### Matching a wanted elastic constant C13 within crystals of space group R3m

Which of 8 crystals of space group R3m has an elastic constant C13 of 24.8 GPa, within 1.0 GPa? We answer this one candidate at a time. Each calculation uses PBE in VASP. The mean nearest-neighbour distance of every candidate is known from earlier calculations. It is shown below.

```
candidate	mean nearest-neighbour distance (Å)
ZnAlInS4	2.407
BiSb7	2.959
Ge4Te3S	2.668
CsRbPtBr3Cl3	2.720
Si6SnC	2.178
TiMoN	2.088
ZnCd3Se3S	2.508
MgZnSe2	2.512
```

Among crystals of space group R3m, a larger mean nearest-neighbour distance mostly goes with a lower elastic constant C13. Earlier results show this. We use it to pick the next candidate.

The first candidate is ZnAlInS4. Its elastic constant C13 comes out as 50.4 GPa. The value is too high. We choose MgZnSe2, whose mean nearest-neighbour distance is larger, at 2.512 Å. It returns 31.0 GPa. The result lies above the target. So we move to a larger mean nearest-neighbour distance. Ge4Te3S, with 2.668 Å, gives 25.1 GPa. This crystal fits. The search is complete after three runs.